We searched 14 crystals of space group P3m1 for a crystal whose volume per atom equals 29.00 Å³ to within 0.80 Å³, calculating one candidate at a time with r2SCAN in VASP 6.6.1.

The table below lists the mean atomic mass, known in advance for each candidate.

| candidate | mean atomic mass (u) |
|---|---|
| Ga6AsPN4 | 48 |
| TaSi3Ge3C | 62 |
| TaSiSnC | 85 |
| GaAlSb2 | 85 |
| TiNb2Mo3N6 | 50 |
| SrAlGeH | 47 |
| Zn2CdO3 | 49 |
| AlInSbN | 69 |
| Ca2Mg4Bi3As | 88 |
| ZnCd2HgTe4 | 125 |
| AlGaSbP | 62 |
| Mg2Cu4Se3S3 | 53 |
| GaIn2Sb3 | 111 |
| AlGaIn6N8 | 56 |

Among crystals of space group P3m1, earlier results showed that the volume per atom was mostly larger where the mean atomic mass was higher, and candidates were chosen accordingly.

The first candidate was Zn2CdO3, for which the volume per atom came out as 13.26 Å³. Since the value fell short of the target, the next candidate had a higher mean atomic mass. This was GaIn2Sb3 (111 u), which gave 33.17 Å³. The result was too high, so a crystal with a lower mean atomic mass was chosen next: Ca2Mg4Bi3As, with a mean atomic mass of 88 u. It gave 28.30 Å³. This crystal met the requirement, and the search ended after three runs.